The biaxial strain in the (001) plane required for a target density of SrAg2Si2 (I4/mmm)

The task is to find the biaxial strain in the (001) plane at which SrAg2Si2 (I4/mmm) has a density of 6.25 g/cm³, within 0.01 g/cm³, using PET-OMAD-S in UPET. Calculations are available only at the following settings: -2, -1, 0, +1 and +2 %.

The first run, at 0 %, gives 6.11 g/cm³. The value so far is too low. Since stretching a crystal usually lowers its density, the next run uses -1 %, which gives 6.18 g/cm³. A straight line through the last two runs reaches the target at about -2.0 %. The nearest available setting, -2 %, gives 6.25 g/cm³. The result meets the target of 6.25 g/cm³ within the tolerance, so no further run is needed. The search took three runs.

The runs appear in the table below in the order in which they were carried out.

| strain (%) | density (g/cm³) |
|---|---|
| 0 | 6.11 |
| -1 | 6.18 |
| -2 | 6.25 |